Which strain along [001] under uniaxial stress sets the density of WMoSe2S2 (Cm) to a given value

Question: at what strain along [001] under uniaxial stress does the density of WMoSe2S2 (Cm) reach 7.402 g/cm³, within 0.009 g/cm³? I answered this with PBE+D3(BJ) calculations in VASP 6.6.1. Only 0, +1.2, +2.4 and +3.6 % can be run, and nothing in between.

I began at 0 % and got 7.481 g/cm³.

Current result: too high. Stretching a crystal usually lowers its density, so the correction points one way, and +1.2 % is the next run. It gives 7.432 g/cm³.

From a linear estimate the target lies at about +1.9 %, so next is +2.4 %, the closest available. It gives 7.385 g/cm³.

Between +1.2 % and +2.4 % there is no other available setting, and the target, 7.402 g/cm³, lies between their results without either one being within the tolerance. +2.4 % comes closest with 7.385 g/cm³. Interpolating linearly gives roughly +2.0 % for the target.